**Setting the elastic constant C13 of MgTiO3 (R-3) through the pressure**

Here is the question. At which pressure does the elastic constant C13 of MgTiO3 (R-3) reach 110.6 GPa, within 2.0 GPa? We answer it with PET-OMAD-S calculations in UPET 0.3.1. The catch is that runs exist for 0, 2.5, 5 and 7.5 GPa and for nothing in between.

At 0 GPa, the first run gives 90.3 GPa. At the extreme setting used first, the computed value is too low. The remaining settings lie on a single side, and 2.5 GPa is taken next. It gives 100.9 GPa. From a straight line through the last two runs, the target sits at roughly 4.8 GPa. Running at 5 GPa, the closest option, gives 111.5 GPa. This is close enough to 110.6 GPa. We are done, after three runs.